### The lattice parameter c of Si4Ge4PbC (R3m) as a function of the pressure

A search was made for the pressure at which the lattice parameter c of Si4Ge4PbC (R3m) equals 56.25 Å to within 0.07 Å, using rev-vdW-DF2 as implemented in Quantum ESPRESSO. Calculations are available only at 0, 2, 4 and 6 GPa, so the search is confined to these settings.

The search begins at 4 GPa, where the value is 55.81 Å.

Because pressure usually shortens the lattice parameters, a result that is too low points to the side of the range where 2 GPa lies, and the run at that setting gave 56.25 Å. This is close enough to the target of 56.25 Å, and the search ended after two runs.